The goal is a density of 10.737 g/cm³ for Mo (bcc), within 0.020 g/cm³. We change the pressure and calculate the density with PBEsol, using the unnamed plane-wave code. You can run the calculation at 0, 2.5, 5, 7.5 and 10 GPa, but at no other setting.

At 7.5 GPa, the first run gives 10.664 g/cm³. With 10 GPa we get 10.748 g/cm³. We chose this setting because the last value was too low and pressure raises the density.

This lies within the tolerance. The search took two runs. Between the runs, interpolation gives exactly 10.737 g/cm³ at about 9.67 GPa.